Strain along [010] under uniaxial stress needed for a chosen mean nearest-neighbour distance in ScNbPb2O6 (Pmm2)

At what strain along [010] under uniaxial stress does the mean nearest-neighbour distance of ScNbPb2O6 (Pmm2) reach 2.038 Å, within 0.001 Å? Calculations with r2SCAN in VASP 6.6.1 were used to find out. Calculations are available only at the following settings: -1.6, -0.8, 0, +0.8 and +1.6 %.

A first calculation at 0 % yields 2.040 Å. The value so far is too high. Since stretching a crystal usually moves its atoms apart, the next setting to try is -1.6 %, which gives 2.035 Å.

A straight-line estimate through the last two runs lands at about -0.64 %. Since -0.8 % is the nearest available setting, that was run next, giving 2.038 Å. That meets the target within the tolerance, which ends the search after three runs.

For reference, here are the runs from this entry in the order in which they were done.

| strain (%) | mean nearest-neighbour distance (Å) |
|---|---|
| 0 | 2.040 |
| -1.6 | 2.035 |
| -0.8 | 2.038 |